GaBAs2 (P-4m2): the biaxial strain in the (001) plane that gives a bulk modulus of 93.0 GPa within 1.0 GPa is sought. Each run uses PBEsol in Quantum ESPRESSO 7.5. The available settings are -2.4, -1.2, 0, +1.2 and +2.4 %, and no others can be run.

Starting at -2.4 %: 110.6 GPa. Too high on the first run, which already used an extreme setting. The search can only continue on the opposite side. -1.2 % gives 103.7 GPa. Drawing a line through the last two results gives about +0.7 %. At +1.2 % the result is 90.6 GPa. The target lies between the results at -1.2 % and +1.2 %. Next run at 0 %: 97.2 GPa. Between 0 % and +1.2 % there is no further setting, and neither hits 93.0 GPa within tolerance. Best result: +1.2 %, at 90.6 GPa. Interpolating linearly between the two gives about +0.8 % for the target.